Finding the shear strain between [010] and [100] that gives FeCoNiPt (Pmmm) a chosen mean nearest-neighbour distance

This section looks for the shear strain between [010] and [100] at which the mean nearest-neighbour distance of FeCoNiPt (Pmmm) comes to 2.508 Å (to within 0.003 Å). The calculations use PBEsol in GPAW. Runs are possible at 0, +1.5, +3 and +4.5 % and at no other settings.

The first run, at 0 %, gives 2.548 Å. With the first setting already at the limit of the range and its result too high, every remaining candidate lies on one side. Next in line is +1.5 %, with a result of 2.529 Å. A linear estimate from the last two runs puts the target at roughly +3.2 %. We therefore run at +3 %, the closest available setting, and obtain 2.510 Å. At +3 %, with 2.510 Å, the target of 2.508 Å is met. This took three runs.